Here we ask which of 10 crystals of four elements comes within 0.010 mₑ of an effective electron mass of 0.324 mₑ. Calculations with r2SCAN in VASP are run for one candidate after another. The table below gives the band gap for each candidate, taken from earlier calculations.

| candidate | structure | band gap (eV) |
|---|---|---|
| AlGa4As3P2 | Cm | 1.623 |
| BaCaHf2O6 | I4mm | 4.266 |
| Ga8Sb2As3P3 | Pm | 0.480 |
| Cd5TeSe3S | Pm | 0.686 |
| HfSnSO3 | Cm | 1.875 |
| AlInSbP | P-4m2 | 0.534 |
| K2TaSbO6 | P4/mmm | 1.277 |
| Zn2SiGeN4 | P2_1 | 3.178 |
| Zn2Cd9HgS12 | Cm | 1.497 |
| InAgSeS | I2_12_12_1 | 0.620 |

For crystals of four elements, earlier results point to a simple trend: the band gap and the effective electron mass tend to rise together, so a larger band gap mostly means a larger effective electron mass. That trend guides our choice.

Our first calculation is for Ga8Sb2As3P3, with a result of 0.070 mₑ. The value lies below the target, so we turn to HfSnSO3, whose band gap of 1.875 eV is larger. It comes out at 0.430 mₑ. Joining the last two results with a straight line points to a band gap of about 1.464 eV. Among the remaining crystals, Zn2Cd9HgS12 is closest with 1.497 eV. It yields 0.155 mₑ. Drawing a straight line through the last two results, we expect the target near a band gap of 1.729 eV. The closest remaining candidate is AlGa4As3P2, at 1.623 eV, which gives 0.319 mₑ. That makes this crystal the one we wanted, and the search is done.